Searching point defects in crystals that contain magnesium for a wanted defect formation energy

Here is the question. Which of these 13 point defects in crystals that contain magnesium has a defect formation energy of 9.4 eV, within 0.4 eV? We calculate the defect formation energy one candidate at a time, with PET-OMat-S in UPET.

From earlier calculations, we already know the outward shift of the neighbours of each candidate. Here they are.

| candidate | crystal structure | defect | mean outward shift of neighbours (Å) |
|---|---|---|---|
| MgZnSn2O6 | R3 | Sn vacancy (site 2 of 2), cell of 39 atoms | 0.3 |
| LaMg2 | cubic Laves | La vacancy, cell of 23 atoms | 0.0 |
| MgCdPI | P3m1 | P-on-I antisite, −1% biaxial strain in the (0001) plane, cell of 36 atoms | −0.5 |
| MgZnGe2O6 | Pmc2_1 | Mg-on-Zn antisite, cell of 40 atoms | 0.0 |
| MgCuSi | P-62m | Cu-on-Si antisite (next to 6 Cu and 3 Mg), cell of 27 atoms | 0.0 |
| MgZnSiO4 | Cm | Si vacancy (site 2 of 2), cell of 27 atoms | 0.4 |
| LaMgGa | P-62m | Mg vacancy, cell of 26 atoms | 0.0 |
| MgS | P6_3mc | Mg vacancy (site 3 of 4), cell of 63 atoms | 0.1 |
| Mg6ZnCdO8 | P4/mmm | Zn-on-Mg antisite (site 2 of 3), cell of 32 atoms | 0.0 |
| MgCuSn | half-Heusler | Sn vacancy, cell of 23 atoms | 0.1 |
| MgSiN2 | I-42d | Si vacancy, cell of 31 atoms | 0.3 |
| Mg | fcc | Mg vacancy, cell of 35 atoms | 0.0 |
| Mg2SiSnN4 | Pc | N vacancy (site 1 of 4), cell of 31 atoms | 0.1 |

Earlier results for point defects in crystals that contain magnesium show a trend. Those with a larger outward shift of the neighbours mostly have a higher defect formation energy. We use this to guide the choice. First up is the N vacancy in Mg2SiSnN4, which gives 3.9 eV. Below target. We go to the Si vacancy in MgZnSiO4, with its larger outward shift of the neighbours of 0.4 Å, and get 12.0 eV. That is too high. So we want a crystal whose outward shift of the neighbours is smaller. We take the Sn vacancy in MgZnSn2O6, with an outward shift of the neighbours of 0.3 Å. It gives 9.6 eV. This meets 9.4 eV within the tolerance. So the search has found its crystal.